# Selecting among crystals that contain ruthenium by volume per atom

The task is to find which of 15 crystals that contain ruthenium has a volume per atom of 14.87 Å³, within 0.10 Å³. The volume per atom is calculated for one candidate at a time with PBEsol in GPAW.

The table below gives the known mean atomic mass for every candidate.

```
candidate	mean atomic mass (u)
TiRuCN (P4/mmm)	44
Co2NiRuSi8 (Cmmm)	42
Rh3Ru7 (P-6m2)	102
BaRu2PbO6 (I-42m)	64
Ru3Mo3P2 (Pm)	82
Ru4Si3Ge (R3)	70
Al2RuMo5 (P-4m2)	79
VRu (CsCl type)	76
Ti2TaNbRu4 (P4/mmm)	97
Zr2NbRu3Si3 (Amm2)	74
FeRuBi2O6 (C2/m)	67
HfRuP (P-62m)	104
CuRu2 (fluorite)	89
AgRu3Si2 (P6/mmm)	78
AgRu (CsCl type)	104
```

Among crystals that contain ruthenium, a higher mean atomic mass mostly goes with a larger volume per atom, according to earlier results. This guides the choice of candidates.

For TiRuCN, the first candidate, the result is 9.66 Å³.

The result lies below the target. Next is AgRu, whose mean atomic mass of 104 u is higher, and the calculation gives 14.93 Å³.

The value meets the target 14.87 Å³ within the tolerance, so this crystal is the result of the search.